## Screening crystals of space group R3m for a target band gap

Which of the 10 crystals of space group R3m reaches a band gap of 1.56 eV, within 0.07 eV? To answer this, HSE06+D3(BJ) calculations in VASP are run for one candidate at a time. Before these calculations, all structures were relaxed with PBE+D3(BJ).

Already known for all candidates, the mean atomic mass is listed below.

```
candidate  mean atomic mass (u)
BiSbTe3                  142.71
Hg2AsI                   150.75
Cd2AsI                   106.66
CdI2                     122.07
Bi2TeSeS                 131.32
Zn2AsI                    83.15
GaSe                      74.35
Al2SeS                    41.25
Zn2PI                     72.16
Mg2AsI                    62.61
```

For crystals of space group R3m, earlier results point to a link: a higher mean atomic mass usually comes with a smaller band gap. The search uses this as a guide.

1. Starting with Hg2AsI, the calculation gives 0.00 eV.
2. This is too low, so a crystal with a lower mean atomic mass is next: Zn2AsI, with 83.15 u. It gives 1.18 eV.
3. Drawing a straight line through the two latest results gives a mean atomic mass of about 61.38 u. Among the remaining crystals, Mg2AsI (62.61 u) is nearest, with a result of 1.52 eV.

That value lies close enough to 1.56 eV, and this crystal ends the search after three runs.